The task is to find the biaxial strain in the (001) plane at which the band gap of AlH3O3 (P2_12_12_1) reaches 8.24 eV, within 0.03 eV. We answer this with PBE0@PBE calculations in GPAW. Structure relaxation was done beforehand, using PBE. Runs can only be done at the following settings: -2, -1, 0, +1 and +2 %.

Our starting point is 0 %, with a result of 8.36 eV. The value is above the target, but from a single run we cannot tell the direction. A second run at +1 % gives 8.22 eV. This is within the tolerance of the target, so the search stops here.